The task is to find, among 10 crystals that contain ruthenium, one with a density of states near the Fermi level of 0.661 states/eV per atom, to within 0.040 states/eV per atom. Each candidate is calculated separately with RPBE in SIESTA. Before these calculations, the structures had been relaxed with another method, PBEsol. The following table gives the known mean atomic mass of every candidate.

<table>
<tr><th>candidate</th><th>structure</th><th>mean atomic mass (u)</th></tr>
<tr><td>Co2RhRu</td><td>R-3m</td><td>80.5</td></tr>
<tr><td>Al2CoRu</td><td>P4/mmm</td><td>53.5</td></tr>
<tr><td>Ti2Ru3Mo</td><td>P4/mmm</td><td>82.5</td></tr>
<tr><td>Ti2NbRu3</td><td>P4/mmm</td><td>82.0</td></tr>
<tr><td>CoNiRu2</td><td>P2/m</td><td>79.9</td></tr>
<tr><td>AlRhRu</td><td>P3m1</td><td>77.0</td></tr>
<tr><td>NiRuSi4</td><td>R-3m</td><td>45.4</td></tr>
<tr><td>Sr2RuSnO6</td><td>Fm-3m</td><td>49.1</td></tr>
<tr><td>NiRu</td><td>P4/mmm</td><td>79.9</td></tr>
<tr><td>MnAl2Ru</td><td>P4/mmm</td><td>52.5</td></tr>
</table>

For crystals that contain ruthenium, previous results suggest a simple guide: where the mean atomic mass is higher, the density of states near the Fermi level is mostly higher as well. The candidates are picked with this in mind.

The first candidate is Al2CoRu, with a density of states near the Fermi level of 0.547 states/eV per atom. The result falls short, and the next choice is AlRhRu, whose mean atomic mass of 77.0 u is higher. It yields 0.688 states/eV per atom. With this result the search is complete, and this is the crystal that was looked for.